## Which biaxial strain in its plane gives AlGa5Se6 (single layer) the wanted minimum direct gap

This search finds the biaxial strain in its plane that gives AlGa5Se6 (single layer) a minimum direct gap of 1.956 eV, within 0.030 eV. Each run is a PBE calculation in SIESTA. No setting other than -1.5, -0.75, 0, +0.75 and +1.5 % can be run.

The search starts at -0.75 %, which gives 2.320 eV. One run cannot show the direction for a value above the target. A run at 0 % is added and gives 2.139 eV. By a linear estimate the target lies at about +0.76 %. The run at +0.75 %, the nearest setting, gives 1.971 eV. At +0.75 %, the value of 1.971 eV meets the target of 1.956 eV. The search took three runs.